Here is how I found the strain along [110] under uniaxial stress at which BaSn2PbO6 (P4/mmm) has a volume per atom of 13.56 Å³, to within 0.01 Å³. All runs were done with r2SCAN+rVV10 in VASP. I should add that I can only run the calculations at -1.6, -0.8, 0, +0.8 and +1.6 % and at nothing in between.

My starting point was +1.6 %, and the result there was 13.77 Å³. Since the value was too high and stretching a crystal usually gives it more volume, the sensible next step was +0.8 %. It gave 13.72 Å³.

A straight line through the last two runs reaches the target at about −1.76 %, and the nearest setting available is −1.6 %, which gave 13.56 Å³. Since this lies within the tolerance, the search was complete after three runs.